Looking through crystals that contain germanium for the right volume per atom

Among 11 crystals that contain germanium, I looked for one with a volume per atom of 23.4 Å³, within 0.7 Å³, calculating one at a time with GFN1-xTB in tblite. The mean atomic mass was already known for every candidate, as listed below.

| candidate | mean atomic mass (u) |
|---|---|
| Si2GeC3 (P6_3mc) | 27.5 |
| Si5GeSnC (Cm) | 43.0 |
| Si4Ge5Pb (I-4m2) | 68.3 |
| GeSnC14 (Imm2) | 22.5 |
| SiGe4 (I-4m2) | 63.7 |
| Si5Ge4Sn (R3m) | 55.0 |
| Ge2Sn3 (Cm) | 100.3 |
| GeSn3 (P2/m) | 107.2 |
| Ge7Pb (Pmm2) | 89.5 |
| SiGe6Sn3 (R3m) | 82.0 |
| Si3GeSn4 (Cm) | 79.0 |

Among crystals that contain germanium, a higher mean atomic mass has mostly gone with a larger volume per atom in earlier results. That steered which candidate I picked next.

Si3GeSn4 came first and gave 27.4 Å³.

To bring the value down, I chose SiGe4, with a lower mean atomic mass of 63.7 u, and it gave 23.9 Å³.

That matches the target of 23.4 Å³, so the search among the crystals ended here after two runs.